Finding the biaxial strain in the (110) plane that gives Be2C (antifluorite) a chosen minimum direct gap

For Be2C (antifluorite) I look for the biaxial strain in the (110) plane at which the minimum direct gap comes to 3.60 eV, within 0.03 eV, using LDA calculations in Quantum ESPRESSO. Runs are possible at 0, +0.8, +1.6 and +2.4 %, and at no other settings.

The first run, at 0 %, gives 4.11 eV. My first run used a setting at one end of the range, and the value came out too high. That leaves settings on one side only, so I try +0.8 % next, which gives 3.93 eV. Drawing a straight line through the last two results, I expect the target near +2.27 %. I take the closest available setting, +2.4 %, and get 3.58 eV. That is within the tolerance, so I stop here.